We search 10 crystals that contain tellurium for an effective hole mass of 0.340 mₑ, within 0.050 mₑ, calculating one candidate at a time with LDA in PySCF 2.15.1. All structures here are relaxed beforehand with r2SCAN+rVV10.

From earlier calculations, each candidate has the following minimum direct gap:

| candidate | structure | minimum direct gap (eV) |
|---|---|---|
| GeBi3SbTe7 | P3m1 | 0.410 |
| Ge4TeSe3 | Pm | 0.760 |
| MoTeSe | P6_3mc | 1.230 |
| Mo4Te4Se3S | Pm | 0.974 |
| Pb4Bi4Te5Se5 | Pm | 0.528 |
| Ge2TeSe | Pmc2_1 | 0.700 |
| Ge4TeSe3 | P2_1/m | 0.642 |
| MoTe2 | P6_3/mmc | 0.994 |
| Mo4Te7Se | P3m1 | 0.604 |
| Ge4Te3Se | Pmc2_1 | 0.394 |

Earlier results for crystals that contain tellurium show that those with a larger minimum direct gap mostly have a larger effective hole mass. We use this to guide the choice.

We start with MoTeSe, whose effective hole mass comes out at 1.028 mₑ.

The value is too high. Next comes Ge4TeSe3 (Pm), whose minimum direct gap of 0.760 eV is smaller, and it gives 0.344 mₑ.

This crystal meets the requirement, and we end the search.